Searching point defects in crystals that contain sulfur for a target change in volume per atom

Which of these 17 point defects in crystals that contain sulfur has a change in volume per atom of 3.690 %, to within 0.300 %? We find out by calculating candidates one after another with PBEsol in VASP.

Here is the distance to the site's neighbours of each candidate, taken from earlier calculations:

```
candidate   crystal structure                      defect  mean distance to neighbours (Å)
Zn2TeS                    R3m  Al-doped, cell of 28 atoms                            2.442
Hg4Te3S                 I-42m   I-doped, cell of 32 atoms                            3.092
In2SeS2                    Cc                      25% Br                            2.974
Ti2CuS4                spinel                    6.25% As                            2.451
Cd3HgTe3S                P3m1                     8.33% P                            2.486
Ni3Pb2S2                 R-3m                       25% P                            2.180
CuAgS                    Pnma                     12.5% P                            2.330
ScAl2InS6                  R3  Hg-doped, cell of 40 atoms                            2.845
K2Sb4S7                  C2/c  Si-doped, cell of 26 atoms                            2.142
MgSc2S4                spinel  Al-doped, cell of 28 atoms                            2.438
RuS2                     Pa-3  Cl-doped, cell of 24 atoms                            2.420
Zn3SeS2                   R3m                      25% Cl                            2.608
Te4S5                      P1                    6.25% Sb                            2.524
Zn2Cd2SeS3                 Pm                    8.33% Sb                            2.627
Al2CuS2O2                Imma  As-doped, cell of 28 atoms                            2.444
HfSnS4                   P2_1  Cl-doped, cell of 24 atoms                            2.683
MgCd3S4                   R3m  Cu-doped, cell of 32 atoms                            2.324
```

For point defects in crystals that contain sulfur, earlier results point to a trend: the distance to the site's neighbours and the change in volume per atom mostly rise together. So a larger distance to the site's neighbours suggests a larger change in volume per atom, and we pick accordingly.

For the first candidate, Hg-doped ScAl2InS6, the change in volume per atom is 1.774 %. We fell short, so the next pick has a larger distance to the site's neighbours. That is I-doped Hg4Te3S, with 3.092 Å, giving 3.510 %. That matches the target of 3.690 %, and the search ends with this crystal.